At which pressure does the width of the top valence band of TlBr (zinc blende) come to 3.7 eV, within 0.1 eV? We answer this with calculations using PBE in the unnamed plane-wave code. The settings available for the runs were -1, 0, 1.8, 4.2, 9, 18 and 30 GPa, and no others.

The first run, at 0 GPa, gives 1.1 eV. This is too low, but a single point does not show the direction, so we make a second run at 1.8 GPa. The result is 1.5 eV. A linear estimate from the last two runs puts the target near 11.7 GPa, so we run at 9 GPa, the closest setting available, and get 2.5 eV. A straight line through the last two runs reaches the target at about 17.6 GPa. The nearest available setting is 18 GPa, which gives 3.1 eV. Drawing a straight line through the last two results, we expect the target at about 27.0 GPa. The nearest setting we can use is 30 GPa. It gives 3.7 eV. That is close enough to the target of 3.7 eV, and the search stops after five runs.